This search covers 9 crystals of three elements and targets an effective electron mass of 0.192 mₑ within 0.040 mₑ. The effective electron mass is calculated for each candidate in turn, with PBE+D3(BJ) in Quantum ESPRESSO.

Earlier calculations give the band gap of each candidate, listed below.

| candidate | band gap (eV) |
|---|---|
| Mg2SbI (R3m) | 0.37 |
| B2PN (Cmm2) | 0.62 |
| Al3B5N8 (Pm) | 1.35 |
| MgPb3I8 (P2/m) | 2.41 |
| GaInSe2 (P6_3mc) | 0.40 |
| AgSbO2 (P4mm) | 0.56 |
| LiNO3 (R3m) | 2.52 |
| MgCd2Cl6 (P-31m) | 3.76 |
| AlCuBr4 (Cmmm) | 0.44 |

We are guided by a trend from earlier results for crystals of three elements: a larger band gap mostly comes with a larger effective electron mass.

Our first calculation, for MgPb3I8, yields 0.395 mₑ. The value is above the target. The next candidate should have a smaller band gap. Al3B5N8 has 1.35 eV, and it gives 1.158 mₑ. The result for Al3B5N8 breaks the rule of thumb, a reminder that the band gap is not the only factor. The search continues. To bring the value down, the search moves to a smaller band gap and takes Mg2SbI (0.37 eV), which gives 0.176 mₑ. With this result the crystal meets the target of 0.192 mₑ, and we stop after three runs.